We search among 8 crystals of space group Pm for one with a minimum direct gap of 2.393 eV. A difference of 0.080 eV is allowed. Each candidate is calculated in turn with LAK in VASP. We did not relax the structures again. They had been relaxed with r2SCAN before.

The known values of the mean atomic mass are these:

```
candidate	mean atomic mass (u)
Ge5SnN8	42.42
SiGe10Sn	72.76
MgZn3S4	43.59
Hf2WSiO8	58.07
Nb2VPO10	30.55
Si4Ge6SnPb	72.84
Al2Ga3InN6	38.50
AlIn7AsP7	70.15
```

Earlier results hold a useful hint for crystals of space group Pm. Those with a higher mean atomic mass tend to have a smaller minimum direct gap. So the mean atomic mass guides the search.

1. We start with Si4Ge6SnPb. The result is 0.730 eV.
2. The value is below the target. Next comes Ge5SnN8, whose mean atomic mass is lower at 42.42 u. The result is 2.430 eV.

The result is close enough to 2.393 eV, and the search stops here.